Which of 12 films that contain tin has a surface energy of 0.424 J/m², within 0.040 J/m²? The candidates are calculated one by one with MACE-MPA-0 in MACE 0.3.16. The table below gives, for each candidate, the mean nearest-neighbour distance from earlier calculations.

| candidate | crystal structure | film | mean nearest-neighbour distance (Å) |
|---|---|---|---|
| Sr2HfSnO6(100) | I4/m | 5.7 Å | 2.101 |
| Mn2FeSn(100) | Ama2 | 8.6 Å | 2.586 |
| PdSn(100) | Pnma | 6.2 Å | 2.688 |
| MgSn(100) | Pmmn | 7.1 Å | 2.908 |
| CdSnP2(11-20) | R3m | 4.2 Å | 2.517 |
| SnPbTeSe(11-20) | R3m | 4.5 Å | 2.844 |
| SnTe(110) | rock salt | 9.1 Å | 3.001 |
| HfZn2SnO6(010) | P2_1/c | 5.4 Å | 1.970 |
| GeSnO4(010) | P2_1/c | 7.4 Å | 1.884 |
| NiCu2Sn(100) | Pmmn | 6.4 Å | 2.594 |
| InPdSn(11-20) | P3m1 | 6.8 Å | 2.685 |
| MgSn2O5(001) | Cmcm | 15.3 Å | 2.016 |

Earlier results for films that contain tin show that those with a larger mean nearest-neighbour distance mostly have a lower surface energy. This guides the choice of candidates.

The first candidate is PdSn(100), whose surface energy comes out as 0.942 J/m². With the value too high, SnTe(110) is chosen next for its larger mean nearest-neighbour distance of 3.001 Å. Its result is 0.174 J/m². A straight line through the last two results puts the target at a mean nearest-neighbour distance of about 2.899 Å. MgSn(100) comes nearest among those left, at 2.908 Å. It gives 0.439 J/m². This crystal is the one looked for, and no further candidates need to be examined.